Search over pressure for a target mean nearest-neighbour distance of Lu6CdAu (Pm-3)

The task was to determine at which pressure Lu6CdAu (Pm-3) has a mean nearest-neighbour distance of 2.963 Å to within 0.005 Å. I answered it with PET-OMat-S runs in UPET. In this setup, runs are possible only at 0, 2, 4 and 6 GPa.

At 0 GPa, the first result was 3.037 Å.

The value so far is too high. Since pressure usually brings the atoms closer together, I moved to 4 GPa, which gave 2.965 Å. The result lies within the tolerance of the target, so no further runs are needed.